Screening crystals that contain silicon for a specified minimum direct gap

To find a crystal with a minimum direct gap of 4.8 eV, within 0.2 eV, among 9 crystals that contain silicon, the candidates are calculated successively with r2SCAN in GPAW. Relaxation of the crystal structures was carried out in advance with PBEsol. The following table lists the candidates together with their known mean atomic mass.

| candidate | mean atomic mass (u) |
|---|---|
| ScInSi2O7 (C2) | 29.81 |
| ScAlSi2O7 (C2) | 21.83 |
| Si3Sn (P-4m2) | 50.74 |
| Mg4SiSnO8 (F-43m) | 26.57 |
| Mg4HfSiO8 (F-43m) | 30.84 |
| Si7PbC8 (P3m1) | 31.24 |
| SiGe (R-3m) | 50.36 |
| SiPbO4 (Cmmm) | 49.88 |
| Si2GeC3 (P3m1) | 27.47 |

Among crystals that contain silicon, a higher mean atomic mass has in earlier results mostly gone together with a smaller minimum direct gap. The search draws on this tendency.

1. The search begins with Si3Sn, whose minimum direct gap is calculated to be 0.7 eV.
2. Being too low, this value points to a crystal with a lower mean atomic mass. Si2GeC3, with 27.47 u, is calculated next and gives 3.5 eV.
3. This result is too low, so a crystal with a lower mean atomic mass is taken next: ScAlSi2O7, with a mean atomic mass of 21.83 u. It gives 5.3 eV.
4. On a linear estimate, the target should be met at a mean atomic mass near 23.40 u. Mg4SiSnO8, with a mean atomic mass of 26.57 u, is the nearest of the remaining crystals and gives 4.0 eV.

On the basis of the results obtained so far and the criterion that guided the search, the desired crystal would be expected to have a mean atomic mass between 21.83 u and 26.57 u. None of the remaining candidates falls within this interval, and the search therefore ends without a match. The closest result was that of ScAlSi2O7, at 5.3 eV.